Sought: a crystal among 14 crystals that contain zirconium whose elastic constant C13 is 68 GPa, within 6 GPa. The elastic constant C13 is obtained with PET-OMat-S in UPET, for one candidate at a time.

Earlier calculations provide the volume per atom of every candidate. The values are shown below.

| candidate | volume per atom (Å³) |
|---|---|
| ZrSn3Se8 (R-3m) | 27.767 |
| Zr2SiGeS2 (P-4m2) | 17.509 |
| ZrMoN2 (P-6) | 11.826 |
| Zr2NbCN2 (P-3m1) | 12.034 |
| Zr3P2S3 (P-62m) | 20.064 |
| Zr12MnNiTe4 (P-62m) | 21.392 |
| ZrRuC (P-62m) | 12.812 |
| Zr2TaSiC2 (P3m1) | 14.396 |
| Zr2TaSi2 (P4/mbm) | 17.723 |
| Li2ZrMoO6 (R3) | 10.998 |
| Zr3Hf2Ga (P-6m2) | 22.063 |
| Zr2RuC (P6_3/mmc) | 15.776 |
| Zr2HfTaNb2N6 (P3m1) | 11.454 |
| Zr2Ru3N5 (R-3m) | 10.524 |

In the earlier results for crystals that contain zirconium, the elastic constant C13 was mostly lower for crystals whose volume per atom is larger. This trend guided the order in which candidates were examined.

First, Zr3P2S3 is calculated, giving an elastic constant C13 of 29 GPa.

The last value lies below the target. Moving to a smaller volume per atom, Zr2SiGeS2 (17.509 Å³) is calculated, and 68 GPa is obtained.

The target of 68 GPa is matched within the tolerance by this crystal, and the search was closed after two runs.